The target is a lattice parameter a of 4.698 Å for SiO2 (P3_121), within 0.020 Å. I varied the pressure and calculated each setting with PBE in Quantum ESPRESSO. The settings available to me are 0, 3, 6 and 9 GPa, and nothing in between.

At 0 GPa, the first result is 5.019 Å.

Right now the value is too high. Since pressure usually shortens the lattice parameters, I moved to 3 GPa. The value there is 4.879 Å.

A linear estimate through the last two runs points to about 6.9 GPa. 6 GPa is the nearest setting available, and it gives 4.778 Å.

From the last two runs, a linear estimate gives about 8.4 GPa. The closest available choice is 9 GPa. The result there is 4.693 Å.

That is close enough to the target of 4.698 Å, and I stopped there.